We search 13 crystals that contain tellurium for a maximum zone-centre phonon frequency without LO shift of 185 cm⁻¹, within 10 cm⁻¹, calculating one candidate at a time with PBEsol in VASP. The next table collects the mean nearest-neighbour distance for each candidate, as found in earlier calculations.

| candidate | structure | mean nearest-neighbour distance (Å) |
|---|---|---|
| Mn2TeSe | P-6m2 | 2.66 |
| KLiZnTe2 | I-4m2 | 2.90 |
| ZnCd2Te2S | I-4m2 | 2.60 |
| Pb3TeSe2 | I4/mmm | 3.05 |
| Cd4Te2SeS | Pm | 2.63 |
| CsPTeH2O3 | Cm | 1.60 |
| HgPbTeSe | P3m1 | 2.81 |
| Mg2TeSe | Pmn2_1 | 2.63 |
| Cd2HgTe2S | P3m1 | 2.68 |
| Cd6TeSe3S2 | P31m | 2.59 |
| MgBeHg2Te4 | P3m1 | 2.67 |
| Ge4TeSe2S | Pmmm | 2.75 |
| MgZnCd2Te4 | P3m1 | 2.74 |

For crystals that contain tellurium, earlier results link a larger mean nearest-neighbour distance to a lower maximum zone-centre phonon frequency without LO shift in most cases. We let this steer the search.

First we calculate Cd6TeSe3S2, which gives a maximum zone-centre phonon frequency without LO shift of 276 cm⁻¹. That is too high, so we turn to a crystal with a larger mean nearest-neighbour distance: Cd4Te2SeS, with 2.63 Å. It gives 260 cm⁻¹. Too high. A larger mean nearest-neighbour distance should help, so we try MgBeHg2Te4 (2.67 Å) and get 449 cm⁻¹. Against the rule of thumb, MgBeHg2Te4 leaves us further from the target, which shows the limits of the mean nearest-neighbour distance as a guide. Since the value lies above the target, we move to a larger mean nearest-neighbour distance and take HgPbTeSe, at 2.81 Å. It yields 145 cm⁻¹. A straight line through the last two results puts the target at a mean nearest-neighbour distance of about 2.79 Å. Of the candidates left, Ge4TeSe2S comes nearest (2.75 Å), and it gives 182 cm⁻¹. This is the crystal we are looking for, so the search stops here.